At which shear strain between [001] and [110] does the minimum direct gap of Pb4Te2SeS (P4/mmm) reach 0.308 eV, within 0.004 eV? Calculations with r2SCAN in VASP 6.6.1 answer this. The data set covers 0, +1.5, +3 and +4.5 % and no other settings.

The search begins at 0 %, with a result of 0.316 eV.

At the end setting of the first run, the value was too high. So the search can only move one way. +3 % comes next, with a result of 0.274 eV.

Since the target lies between the runs at 0 % and +3 %, we try +1.5 %. The result is 0.306 eV.

The target is met within the tolerance. The search ends after three runs.